**Finding the strain along [001] under uniaxial stress that gives Ba2ZrPbO6 (P4/mmm) the wanted uniaxial stress**

Which strain along [001] under uniaxial stress gives Ba2ZrPbO6 (P4/mmm) a uniaxial stress of -8.48 GPa, within 0.70 GPa? Calculations with PET-OMAD-S+D3(BJ) in UPET 0.3.1 settle this. We can run the calculations only at -3, -1.5, +1.5 and +3 %.

We begin with +3 %, which gives 6.25 GPa.

So far the result is too high. We know that more stretching needs more tensile stress, so the next run uses -1.5 % and gives -3.93 GPa.

The linear estimate from the last two runs points to about -3.5 %, so we run the nearest setting, -3 %, and get -8.49 GPa.

This lies within the tolerance, so the search stops here after three runs.

Here are all of these runs in one table, in the order we ran them.

```
strain (%)  uniaxial stress (GPa)
3                            6.25
-1.5                        -3.93
-3                          -8.49
```